How we set the volume per atom of VSn3Se4S4 (P-3m1) by changing the strain along [1-100] under uniaxial stress

What we set out to find was the strain along [1-100] under uniaxial stress that brought the volume per atom of VSn3Se4S4 (P-3m1) to 22.252 Å³ within 0.010 Å³, using PBE+D3(BJ) calculations in GPAW. Only the settings -3, -2, -1 and 0 % are admissible for the calculations.

We started at 0 % and got 22.410 Å³. At this point the value was too high. We knew that stretching a crystal usually gives it more volume, so we moved to −1 %, which gave 22.333 Å³. From the last two runs, a linear estimate gave about −2.1 %. We could not run exactly there, so we took −2 % and got 22.250 Å³. So we had hit the target within the tolerance and stopped.